Among 11 crystals that contain silicon, I searched for one with a density of 3.44 g/cm³, to within 0.20 g/cm³, calculating candidates one by one with PBE in VASP 6.6.1. The mean atomic mass is already known for every candidate and is listed below.

```json
[
  {"candidate": "TiSi5", "structure": "P-6m2", "mean atomic mass (u)": 31.4},
  {"candidate": "CoSi3", "structure": "Cu3Au type", "mean atomic mass (u)": 35.8},
  {"candidate": "TaSi", "structure": "CsCl type", "mean atomic mass (u)": 104.5},
  {"candidate": "SiGe2C2", "structure": "P4/mmm", "mean atomic mass (u)": 39.5},
  {"candidate": "Si5O", "structure": "P-6m2", "mean atomic mass (u)": 26.1},
  {"candidate": "Ta2SiOF2", "structure": "Cmmm", "mean atomic mass (u)": 74.0},
  {"candidate": "LiSiP", "structure": "P-6m2", "mean atomic mass (u)": 22.0},
  {"candidate": "Si2Br", "structure": "cubic Laves", "mean atomic mass (u)": 45.4},
  {"candidate": "TlSi2", "structure": "cubic Laves", "mean atomic mass (u)": 86.9},
  {"candidate": "ZrRu4Si", "structure": "P4/mmm", "mean atomic mass (u)": 87.3},
  {"candidate": "Ni4Si7", "structure": "P-43m", "mean atomic mass (u)": 39.2}
]
```

In earlier results for crystals that contain silicon, the mean atomic mass and the density mostly rise together, with a higher mean atomic mass usually meaning a higher density. This guides my choice.

1. The first run, on SiGe2C2, gives 3.98 g/cm³.
2. To bring the value down I go to a lower mean atomic mass: TiSi5 at 31.4 u gives 3.47 g/cm³.

So this is the one, found after two runs.